## BAs (zinc blende): density against biaxial strain in the (111) plane

Which biaxial strain in the (111) plane brings the density of BAs (zinc blende) to 5.690 g/cm³? We accept results within 0.020 g/cm³. Each run is done with tblite 0.8.0 at the GFN1-xTB level. Runs can be done at -2.4, -1.2, 0, +1.2 and +2.4 % and nowhere else. Any answer has to come from one of these settings.

Run 1 is at 0 % and gives 5.451 g/cm³. The last result is too low. The relevant physics is that stretching a crystal usually lowers its density. −2.4 % lies on the side this suggests. Its result is 5.677 g/cm³. This value is close enough to the target of 5.690 g/cm³. The search took two runs.